# Screening crystals that contain zirconium for a target band gap

Out of 10 crystals that contain zirconium, I want one whose band gap comes to 4.99 eV within 0.10 eV. The calculations use PBEsol in VASP, and I do them for one candidate at a time. Before these calculations, all structures had been relaxed with PBE.

The mean atomic mass is already known for every candidate and is listed below.

```
candidate    structure  mean atomic mass (u)
Zr2HfTa3N6        Pmm2                  82.3
Sr2Zr2P3Cl3       Amm2                  55.7
ZrSiO4           F-43m                  30.6
Zr2Pb3O7        I4/mmm                  76.3
Y2ZrCdO6        P2_1/c                  47.7
Zr2Al3In3        P-4m2                  76.0
ZrGeTe          P4/nmm                  97.2
Zr3TiO8          I-42m                  37.5
Zr3SiO8          P-4m2                  35.8
ZrO2            P2_1/c                  41.1
```

Earlier results for crystals that contain zirconium show that those with a higher mean atomic mass mostly have a smaller band gap. This relation guides the choice among the candidates.

Starting with Zr2Pb3O7, I obtain a band gap of 2.01 eV. Below the target, so next comes Zr3TiO8, whose mean atomic mass is lower at 37.5 u. It gives 3.36 eV. The value lies below the target, which points to a lower mean atomic mass. The next candidate is ZrSiO4, with 30.6 u, and it yields 5.01 eV. The result meets the target value 4.99 eV, so this is the crystal I was looking for.